For SiGeN2O (P2_1) we set out to find the thickness of a film with (100) faces at which its band gap reaches 3.01 eV, within 0.01 eV, by calculation with LDA in CP2K. Before these calculations, the crystal structures had been relaxed with PBEsol. The calculations could only be carried out at 4.8, 9.6, 14.4 and 19.2 Å, so the answer has to be read from these settings.

At 9.6 Å, the first calculation returned 2.90 eV.

As the value fell short of the target and one point could not show the way, we added a run at 14.4 Å, which returned 3.02 eV.

The result matches the target of 3.01 eV within the tolerance, and with two runs made the search was finished.